At which share of Zn replaced by Cd does the density of Zn5TeS4 (I-4m2) reach 4.95 g/cm³, within 0.03 g/cm³? I answer this with Stillinger-Weber calculations in LAMMPS. Runs are available at 0, 40, 60, 80 and 100 % and at no other settings.

Starting at 40 %, I get 4.81 g/cm³. That is too low, and one run does not show which way to go, so I try 80 %. It gives 5.06 g/cm³. The linear estimate from the last two runs is about 62 %. I run the closest setting, 60 %, and get 4.96 g/cm³. That is within the tolerance, so the search ends here.

Below are the runs described above, listed from first to last.

```
share replaced (%),density (g/cm³)
40,4.81
80,5.06
60,4.96
```